Sought is the pressure at which CsKMgSe2 (P-4m2) has a lattice parameter a of 4.6305 Å, within 0.0100 Å. Calculations with r2SCAN in GPAW are used. Results can be obtained at 0, 1.5, 3 and 4.5 GPa and at no intermediate or additional settings.

Starting at 0 GPa, the result is 4.8539 Å. It is known that pressure usually shortens the lattice parameters. With the current value too high, 1.5 GPa was therefore chosen next, and 4.7644 Å was obtained. Not far enough yet. The next run is made further on, at 4.5 GPa, and gives 4.6313 Å. Since the target is reached within the tolerance, the search is complete.

A complete list of the runs, in chronological order, is given below.

```
pressure (GPa),a (Å)
0,4.8539
1.5,4.7644
4.5,4.6313
```